The question was which of 11 crystals of space group I-42d reaches a band gap of 0.52 eV within 0.10 eV, and we answered it by calculating one candidate at a time with PBEsol in SIESTA 5.4.2. The geometries used here come from earlier relaxations with HSE06. Below, each candidate is shown with its known mean atomic mass.

```
candidate  mean atomic mass (u)
GaCuSe2                   72.80
GaCuTe2                   97.12
CaPbP2                    77.31
CuBS2                     34.62
AgInTe2                  119.47
MgCN2                     16.08
AlCuSe2                   62.12
CuBSe2                    58.07
AlAgSe2                   73.20
ZnCN2                     26.35
MgZnSe2                   61.91
```

Since crystals of space group I-42d with a higher mean atomic mass have mostly shown a smaller band gap in earlier results, the candidates are chosen with this in mind.

1. Starting with AgInTe2, we obtain 0.16 eV.
2. This is too low, so we turned to a crystal with a lower mean atomic mass: GaCuTe2, whose mean atomic mass is 97.12 u, gives 0.34 eV.
3. A straight line through the last two results puts the target at a mean atomic mass of about 74.77 u. Of the remaining candidates, AlAgSe2 (73.20 u) comes nearest, and it gives 1.36 eV.
4. The result exceeds the target, so the next choice was CaPbP2, with its higher mean atomic mass of 77.31 u. It gives 0.86 eV.

Taken together, the results so far and the rule guiding the search place the wanted crystal at a mean atomic mass between 77.31 u and 97.12 u, but none of the remaining untried candidates falls in that range. The closest result was that of GaCuTe2, at 0.34 eV, so the search ends here after four runs without a match.